### Among crystals of space group C2, a crystal with a given effective hole mass

Which of 13 crystals of space group C2 has an effective hole mass of 0.48 mₑ, within 0.10 mₑ? The effective hole mass is calculated with PBE in VASP for one candidate at a time. Values of the band gap for all candidates are available from earlier calculations and appear below.

| candidate | band gap (eV) |
|---|---|
| Al2Cu2Se3S | 1.03 |
| NaLiB2O4 | 6.68 |
| Al2B3As5 | 0.99 |
| Mg3Zn2CdHg2Te8 | 0.91 |
| Ge3Sn3N8 | 0.37 |
| Na6TeSCl2 | 2.08 |
| ZnCdP2O7 | 3.22 |
| YScTa2O8 | 3.78 |
| MgZn2Cd3Hg2Te8 | 0.48 |
| V2ZnO6 | 2.44 |
| Rb3KPd6Te8 | 0.47 |
| MgHfSi2O7 | 4.84 |
| Zr3Hf3Ti2O16 | 3.34 |

Earlier results for crystals of space group C2 show that those with a larger band gap mostly have a larger effective hole mass, which guides the choice among these candidates. The search starts with Al2B3As5, which gives 0.23 mₑ. That is too low, so a crystal with a larger band gap comes next: Na6TeSCl2, whose band gap is 2.08 eV. It gives 1.32 mₑ. On a straight line through the two latest results, the target lies near a band gap of 1.24 eV. Among the remaining candidates, Al2Cu2Se3S (1.03 eV) is closest and yields 0.43 mₑ. The crystal thus meets the target within the tolerance, and the search ended.